The question is at which biaxial strain in the (100) plane the in-plane stress of TiO2 (P4_2/mnm) reaches −5.1 GPa, within 1.0 GPa. We answer it with PET-MAD-S 1.6 calculations in UPET. Only -3, -1.5, +1.5 and +3 % are possible settings for a run here.

At +3 % the result is 9.8 GPa.

We are too high at the moment. We know that more stretching needs more tensile stress. That points to −1.5 %, which gives −4.7 GPa. The result matches −5.1 GPa within the tolerance, which ends the search after two runs.